The aim is to find the biaxial strain in the (0001) plane at which the volume per atom of TaSi4C5 (P3m1) reaches 11.195 Å³, within 0.030 Å³. Calculations with PBEsol in VASP answer this. Only the settings -1.5, -0.75, 0, +0.75 and +1.5 % were available for the runs.

At 0 %, the calculation yields 11.114 Å³. The result so far is too low. It is known that stretching a crystal usually gives it more volume. The next run therefore uses +1.5 %. It gives 11.381 Å³. The last two runs suggest, on a straight line, a setting of about +0.46 %. The closest available choice is +0.75 %, which gives 11.247 Å³. The settings 0 % and +0.75 % are neighbours, and their results bracket the target of 11.195 Å³. Both results miss the tolerance. The closest result, 11.247 Å³, comes from +0.75 %. Interpolating linearly between the two gives an estimate of about +0.46 %.